Calculations with r2SCAN in the unnamed code are used to find which of 10 point defects in crystals that contain aluminium reaches a maximum gap near the Fermi level of 0.698 eV, within 0.070 eV. We go through the candidates one by one.

We start from values found in earlier calculations. The following table gives the distance to the site's neighbours for each candidate.

| candidate | crystal structure | defect | mean distance to neighbours (Å) |
|---|---|---|---|
| NbAlO4 | C2/m | S-doped, cell of 48 atoms | 2.200 |
| AlGa2AsP2 | P3m1 | Se-doped, cell of 24 atoms | 2.531 |
| AlAgTe2 | I-42d | 10% Sn | 2.919 |
| TiAl2O5 | Cmcm | S-doped, cell of 48 atoms | 2.249 |
| ScAlInN3 | P-3m1 | Ti-doped, cell of 48 atoms | 2.175 |
| AlGa3P4 | P-43m | Sn-doped, cell of 32 atoms | 2.524 |
| Al3GaIn2N6 | P3m1 | P-doped, cell of 36 atoms | 2.272 |
| Al4CdP4Se | R3m | S-doped, cell of 40 atoms | 2.484 |
| GaAl3N4 | Pm | Cd-doped, cell of 32 atoms | 2.182 |
| LaAlO3 | R-3c | 7.14% Pb | 2.186 |

We can make use of earlier results for point defects in crystals that contain aluminium. In those, the distance to the site's neighbours and the maximum gap near the Fermi level mostly move in opposite directions, so a larger distance to the site's neighbours points to a smaller maximum gap near the Fermi level.

1. Our first calculation is for Ti-doped ScAlInN3. The maximum gap near the Fermi level is 1.596 eV.
2. We are above the target, so the next crystal should have a larger distance to the site's neighbours. S-doped Al4CdP4Se fits, with 2.484 Å, and gives 1.957 eV.
3. This is a setback. S-doped Al4CdP4Se lands further from the target, contrary to the rule of thumb, which shows that the distance to the site's neighbours is not the only factor. We keep searching. We are above the target, so the next crystal should have a larger distance to the site's neighbours. AlAgTe2 with 10% Sn fits, with 2.919 Å, and gives 0.689 eV.

This crystal meets the target of 0.698 eV. The search took three runs.